# The Young's modulus of crystals of space group P-43m: a search for a target value

We search among 10 crystals of space group P-43m for one whose Young's modulus equals 115.38 GPa to within 4.00 GPa. Each candidate is calculated in turn, using PBE in CP2K 2026.2.

The table below lists, for each candidate, the formation energy obtained in earlier calculations.

| candidate | formation energy (eV/atom) |
|---|---|
| TaSi3Ge4 | 0.42 |
| SrLi3ScTe4 | -1.02 |
| Si3Ge4Pb | 0.16 |
| Al4Sb3As | -0.25 |
| NbCu3S4 | -0.63 |
| HfSn3C4 | 0.59 |
| SrLi3InTe4 | -0.78 |
| NbAg3S4 | -0.51 |
| Li3NbS4 | -1.15 |
| AlIn3P4 | -0.35 |

Among crystals of space group P-43m, a higher formation energy has mostly gone together with a higher Young's modulus in earlier results, and the search uses this to decide which candidate to try.

1. The first candidate is SrLi3InTe4, and its Young's modulus comes out as 21.43 GPa.
2. That result is too low, so a crystal with a higher formation energy comes next: TaSi3Ge4, whose formation energy is 0.42 eV/atom. It gives 67.24 GPa.
3. Being below the target, the result points toward a higher formation energy, so we calculate HfSn3C4 (0.59 eV/atom) and find 167.57 GPa.

The results gathered so far, read alongside the rule that steered the search, point to a formation energy somewhere between 0.42 eV/atom and 0.59 eV/atom for the crystal we are looking for. None of the remaining candidates lies in that range, so the search stops here. Of all the crystals computed, TaSi3Ge4 came nearest, at 67.24 GPa.